## Selecting from crystals that contain nitrogen for a required elastic constant C33

Among 11 crystals that contain nitrogen, we search for one whose elastic constant C33 is 75.3 GPa within 10.0 GPa. The candidates are calculated one by one with vdW-DF-C09, using SIESTA 5.4.2.

The candidates and their volume per atom, as known from earlier calculations, are these:

```
candidate  structure  volume per atom (Å³)
Al2PN            R3m                  15.3
NaN3            R-3m                  14.3
MgSnN2          P3m1                  14.5
Ni2CN         P4/mmm                   8.3
AlN            P-6m2                  11.3
InBN2           P3m1                  10.6
In2PN          P-4m2                  20.6
In2SbN         P-4m2                  24.3
B2PN           P-6m2                  11.8
ZnSiN2           R3m                  10.6
MgGeN2          R-3m                   9.8
```

In crystals that contain nitrogen, as earlier results show, the elastic constant C33 mostly decreases as the volume per atom becomes larger. This served as our guide in the search. Our first candidate, MgSnN2, gives an elastic constant C33 of 190.4 GPa. The result is above the target. We therefore pick Al2PN, whose volume per atom is larger at 15.3 Å³, and obtain 265.5 GPa. Here the result for Al2PN went against the trend in volume per atom, moving away from the target. We take this into account and continue. Since the value is too high, the next choice is In2PN, with a larger volume per atom of 20.6 Å³. Its result is 108.7 GPa. Too high, so we move to a larger volume per atom. The candidate In2SbN has 24.3 Å³ and gives 68.8 GPa. That matches the target of 75.3 GPa, and the search stops after four runs.